# Selecting a crystal with a prescribed volume per atom from crystals that contain iron

To find a volume per atom of 11.423 Å³ within 0.200 Å³ among 10 crystals that contain iron, the candidates are calculated one by one with SevenNet-0 in SevenNet. The table below lists each candidate together with its mean atomic mass, which is known beforehand.

| candidate | structure | mean atomic mass (u) |
|---|---|---|
| Fe3Si | Cu3Au type | 49 |
| Fe2Co2Ni3Pt | Pmm2 | 75 |
| FeNi3 | Cu3Au type | 58 |
| SrCaFe2Bi4 | P4mm | 134 |
| Li4FeF7 | F-43m | 18 |
| FeCoNi2PdPt3 | Pmm2 | 115 |
| FeAs2 | Pnnm | 69 |
| Fe2CoNi3B6 | Amm2 | 34 |
| BaFeCO2 | P4/mmm | 47 |
| Fe2BiSbO6 | Cm | 54 |

Earlier results for crystals that contain iron show that those with a higher mean atomic mass mostly have a larger volume per atom. This guides the choice of candidates.

Starting with FeCoNi2PdPt3, the volume per atom is found to be 13.377 Å³. To bring the value down, the next candidate is Fe2Co2Ni3Pt, with a lower mean atomic mass of 75 u. Its result is 11.667 Å³. A linear estimate from the last two results puts the target near a mean atomic mass of 69 u. The nearest remaining candidate is FeAs2 (69 u), which yields 15.342 Å³. The calculation for FeAs2 did not bring the result closer to the target, which shows that factors other than the mean atomic mass play a part. The search goes on. Because the result is too high, Fe3Si is calculated next. Its mean atomic mass of 49 u is lower, and it yields 11.300 Å³. The result for Fe3Si, 11.300 Å³, lies within the tolerance, which ends the search after four runs.